### Finding a crystal with a given electron affinity among films with (001) faces that contain oxygen

The task is to find, among 10 films with (001) faces that contain oxygen, a crystal whose electron affinity is 2.2 eV. A deviation of 0.1 eV is allowed. The calculations use revTPSS in VASP, one crystal after another. The structures used here come from an earlier relaxation with PBEsol. The table lists the band gap for each candidate. These values come from earlier calculations.

```
candidate         crystal structure                    film  band gap (eV)
MgZnO2(001)                       –  8 Å, Zn at the surface           1.46
SnO2(001)                    rutile                   6.4 Å           1.02
LiAlO2(001)                P4_12_12                  14.1 Å           4.06
SnSO(001)                     P2_13                  11.5 Å           1.20
Ta3In3Te4O8(001)                  –  8 Å, Te at the surface           0.25
ZrHfO4(001)                  P2_1/c                   5.4 Å           3.84
TiO2(001)                  P4_2/mnm                   7.4 Å           1.71
NaClO3(001)                  P2_1/m                   6.2 Å           5.69
TaInO4(001)                       –   8 Å, O at the surface           2.80
ZnSn2O5(001)                   Cmcm                  15.4 Å           0.94
```

To choose, we look at earlier results for films with (001) faces that contain oxygen. There, a smaller electron affinity mostly goes with a larger band gap. The search begins with ZrHfO4(001), which gives 2.9 eV. The result lies above the target. So we turn to LiAlO2(001), which has a larger band gap of 4.06 eV. Its value is 2.3 eV. This crystal meets the target of 2.2 eV. We stop after two runs.